For InFeAgPd (F-43m), we search for the pressure that gives a volume per atom of 16.523 Å³ within 0.040 Å³. The runs use CHGNet 0.3.0 in the chgnet package. Calculations are available only at 0, 2, 4 and 8 GPa.

We start at 0 GPa. This gives 16.759 Å³.

Because pressure lowers the volume per atom, a result that is too high points to 2 GPa. That setting gives 16.512 Å³.

The result lies within the tolerance. The search ends after two runs.